At which biaxial strain in the (0001) plane does the minimum direct gap of Ga3InO6 (R3) come to 2.374 eV, within 0.030 eV? Calculations with LDA in VASP answer this. Only the settings -1.5, 0, +1.5 and +3 % can be used for the calculations.

A first run at -1.5 % gives 2.635 eV.
The starting setting sat at the edge of what is available, and the value it produced is too high. That leaves only settings on one side. Running 0 % next gives 2.526 eV.
The straight line through the last two points crosses the target at about +2.1 %. Running at +1.5 %, the closest available setting, gives 2.358 eV.
With this result inside the tolerance, the search for 2.374 eV is complete after three runs.